At what biaxial strain in the (010) plane does TaMo3S8 (Imm2) have a volume per atom of 19.1 Å³, within 0.1 Å³? r2SCAN+D3(BJ) runs in VASP 6.6.1 are used to find out. The available settings are 0, +1.5, +3 and +4.5 %, and nothing in between can be run.

At 0 %, the first result is 18.2 Å³. Because stretching a crystal usually gives it more volume, a value that is too low calls for a move toward +1.5 %. There the result is 18.7 Å³. Drawing a straight line through the last two results puts the target at about +2.7 %. The run at +3 %, the nearest setting, gives 19.1 Å³. Close enough to 19.1 Å³. The search stops after three runs.

For reference, the runs in the order they were carried out:

```
strain (%)	volume per atom (Å³)
0	18.2
1.5	18.7
3	19.1
```